### Selecting one of the crystals that contain selenium by density of states at the Fermi level

Which of 9 crystals that contain selenium has a density of states at the Fermi level of 0.404 states/eV per atom, within 0.010 states/eV per atom? I calculated the density of states at the Fermi level with rVV10 in VASP, one candidate at a time.

The table below lists the mean nearest-neighbour distance of each candidate, taken from earlier calculations.

| candidate | mean nearest-neighbour distance (Å) |
|---|---|
| TiSnSe4 (P2/m) | 2.640 |
| ReSnSeS3 (P3m1) | 2.550 |
| Cd4TeSeS2 (P4mm) | 2.682 |
| ReMoSe4 (P-6m2) | 2.570 |
| TiSeS (P3m1) | 2.487 |
| WSnSeS3 (P3m1) | 2.559 |
| Re2SeS3 (P3m1) | 2.448 |
| Mo3Se2S4 (P-3m1) | 2.482 |
| V3Se2S4 (P-3m1) | 2.407 |

For crystals that contain selenium, earlier results indicate that a larger mean nearest-neighbour distance mostly goes with a smaller value of density of states at the Fermi level, and I chose the candidates with this in mind.

I started with V3Se2S4, which gives 0.492 states/eV per atom. Since the result is too high, the next candidate has a larger mean nearest-neighbour distance. I chose Mo3Se2S4 (2.482 Å), which gives 0.460 states/eV per atom. A straight line through the last two results puts the target at a mean nearest-neighbour distance of about 2.613 Å. Of the remaining candidates, TiSnSe4 comes closest (2.640 Å), and it gives 0.323 states/eV per atom. The linear estimate from the last two results is a mean nearest-neighbour distance of about 2.547 Å. Among the remaining crystals, ReSnSeS3 with 2.550 Å is nearest, and its result is 0.402 states/eV per atom. This is the crystal sought, with a value that matches 0.404 states/eV per atom within the tolerance.